Which of 9 crystals of space group P6_3/mmc has a Debye temperature of 226.0 K, within 10.0 K? The Debye temperature is calculated with PET-MAD-S 1.6 in UPET, one candidate at a time.

Below is the volume per atom of each candidate, taken from earlier calculations.

<table>
<tr><th>candidate</th><th>volume per atom (Å³)</th></tr>
<tr><td>LuAl3C3</td><td>12.073</td></tr>
<tr><td>Ag</td><td>17.461</td></tr>
<tr><td>NbMo2N3</td><td>10.281</td></tr>
<tr><td>Ti4SiC3</td><td>11.634</td></tr>
<tr><td>Hf4SiC3</td><td>14.041</td></tr>
<tr><td>Zr2TiN</td><td>17.013</td></tr>
<tr><td>AlCuO2</td><td>9.925</td></tr>
<tr><td>Zr4SiC3</td><td>14.768</td></tr>
<tr><td>CuScO2</td><td>12.704</td></tr>
</table>

The choice among crystals of space group P6_3/mmc is guided by earlier results. Within crystals of space group P6_3/mmc, a larger volume per atom mostly comes with a lower Debye temperature.

A first calculation for CuScO2 yields 483.3 K. The target lies below this value, so Zr2TiN, at a larger volume per atom of 17.013 Å³, is calculated next: 441.1 K. This is too high, so a crystal with a larger volume per atom is next: Ag, at 17.461 Å³. It gives 222.9 K. This crystal satisfies the target, and no further candidates are needed.